Question: which of 9 crystals of space group P-62m reaches a density of states near the Fermi level of 0.37 states/eV per atom, to within 0.03 states/eV per atom? Candidates are run one after another with PBE in FLEUR MaX-R8.1.

We already have the mean atomic mass for all candidates, as shown here:

\begin{tabular}{lr}
\hline
candidate & mean atomic mass (u) \\
\hline
TaAs & 128 \\
CuRhP & 66 \\
Pd6Si2Ge & 85 \\
CoMoGe & 76 \\
Ta2WN3 & 98 \\
VPtSi & 91 \\
ZrRuC & 68 \\
VRuSi & 60 \\
Ta2NbN3 & 83 \\
\hline
\end{tabular}

Earlier results for crystals of space group P-62m show that those with a higher mean atomic mass mostly have a lower density of states near the Fermi level. This helps decide which candidate to try next.

First up is VPtSi. Its density of states near the Fermi level comes out at 0.56 states/eV per atom. The result is above the target, so the next candidate should have a higher mean atomic mass. Ta2WN3, with 98 u, comes out at 0.50 states/eV per atom. Too high. We move to a higher mean atomic mass and try TaAs (128 u), which gives 0.38 states/eV per atom. This crystal is the one we were after, and the search ends.